At what biaxial strain in the (110) plane does the volume per atom of AlB3N4 (P-4m2) reach 6.6 Å³, within 0.1 Å³? We answer this with r2SCAN calculations in VASP. Runs are limited to -3, -1.5, 0, +1.5 and +3 %, and no intermediate settings are available.

The first run, at 0 %, gives 6.9 Å³. Physically, stretching a crystal usually gives it more volume. As the value so far is too high, the next run was made with -3 %, which yields 6.6 Å³. This lies within the tolerance, and the search is complete after two runs in total.